To find which of 17 crystals that contain oxygen has a mean nearest-neighbour distance within 0.02 Å of 1.85 Å, I calculated the candidates in turn with PET-OMAD-S, using UPET 0.3.1. Here are the candidates with their mean atomic mass, which I had beforehand:

```
candidate    structure  mean atomic mass (u)
CaHfAl2O6         Imm2                    37
Mg6WSO12           R-3                    28
In2Si2O7          C2/m                    36
CsO2            I4/mmm                    55
TiSi2GeN4O2         P1                    26
SnO2          P4_2/mnm                    50
TlSbO3             R-3                    75
Ru3WO8             R-3                    51
SnSiO4             I-4                    35
HfWO4           Pmn2_1                    71
Rb2NbVO6         Fm-3m                    41
Ti2SnPbO6         P4mm                    52
LaYAl2O6         I-42m                    38
Sr2ScNbO6       P4/mmm                    41
CO2               Ima2                    15
NbVCO              R3m                    43
MgZnO2        I4_1/amd                    30
```

For crystals that contain oxygen, previous results suggest that a higher mean atomic mass tends to mean a larger mean nearest-neighbour distance, and I picked candidates accordingly.

First up was CaHfAl2O6, at 1.93 Å. That was too high. I tried MgZnO2 next, with a mean atomic mass of 30 u, which is lower, and found 2.10 Å. MgZnO2 moved the result away from the target despite its mean atomic mass, which shows that mean atomic mass isn't the whole story. The search went on from there. Since the value is too high, a candidate with a lower mean atomic mass follows, namely TiSi2GeN4O2 with 26 u. The calculation gives 1.70 Å. A linear estimate from the two latest results gives a mean atomic mass near 28 u. I picked Mg6WSO12, whose mean atomic mass of 28 u is closest, and found 1.86 Å. So this one fits, and I did not need to look further.